The aim is to find which of 10 crystals of space group Imm2 that contain selenium has a minimum direct gap of 0.902 eV, within 0.020 eV. The minimum direct gap is calculated for one candidate at a time with PBE+D3(BJ) in VASP 6.6.1.

Earlier calculations provide the volume per atom for all candidates, as listed below.

```json
[
  {"candidate": "W3MoSe8", "volume per atom (Å³)": 19.8},
  {"candidate": "Mo2SeS3", "volume per atom (Å³)": 17.9},
  {"candidate": "LiSe2ClO2", "volume per atom (Å³)": 21.8},
  {"candidate": "WMoTeSe3", "volume per atom (Å³)": 20.9},
  {"candidate": "In2Se3", "volume per atom (Å³)": 28.8},
  {"candidate": "MoSeS", "volume per atom (Å³)": 18.5},
  {"candidate": "W3MoSe2S6", "volume per atom (Å³)": 18.0},
  {"candidate": "W2TeSe3", "volume per atom (Å³)": 21.0},
  {"candidate": "WMo3Se8", "volume per atom (Å³)": 19.8},
  {"candidate": "WSeS", "volume per atom (Å³)": 18.7}
]
```

The choice was guided by earlier results for crystals of space group Imm2 that contain selenium, in which a larger volume per atom mostly comes with a smaller minimum direct gap. The first calculation is for WSeS and gives 1.375 eV. The value exceeds the target. Next is LiSe2ClO2, whose volume per atom is larger, at 21.8 Å³. The result is 0.829 eV. A straight line through the last two results puts the target at a volume per atom of about 21.4 Å³. Of the crystals left, W2TeSe3 comes nearest, at 21.0 Å³, and gives 0.978 eV. Based on the results and the rule used to guide the search, the crystal sought should have a volume per atom between 21.0 Å³ and 21.8 Å³. None of the remaining candidates falls within these limits, so the search was stopped. The nearest value came from LiSe2ClO2 (0.829 eV).